We calculate the effective electron mass of 9 crystals of three elements one by one with LDA+U in SIESTA until one lands within 0.040 mₑ of 1.148 mₑ. We relax all structures with r2SCAN before these calculations.

For each candidate, the minimum direct gap is known from earlier calculations and appears in the following table.

\begin{tabular}{lrr}
\hline
candidate & structure & minimum direct gap (eV) \\
\hline
ZrHfO4 & Pc & 3.999 \\
PbZrO3 & cubic perovskite & 2.342 \\
SiGeO4 & I-4 & 4.964 \\
SnSiO4 & I-4 & 3.576 \\
TiGe3O8 & C2/m & 2.130 \\
MgTiO3 & P4mm & 3.744 \\
HfPbO3 & cubic perovskite & 2.384 \\
HfSnO4 & Pnc2 & 2.843 \\
MnCO3 & R-3c & 3.802 \\
\hline
\end{tabular}

Within crystals of three elements, a larger minimum direct gap mostly means a larger effective electron mass, as earlier results show. This trend steers the selection. Starting with MgTiO3, we obtain 0.538 mₑ. Below target. Next comes SiGeO4, with a larger minimum direct gap (4.964 eV), and the result is 1.138 mₑ. This crystal meets the target of 1.148 mₑ, so the search ends after two runs.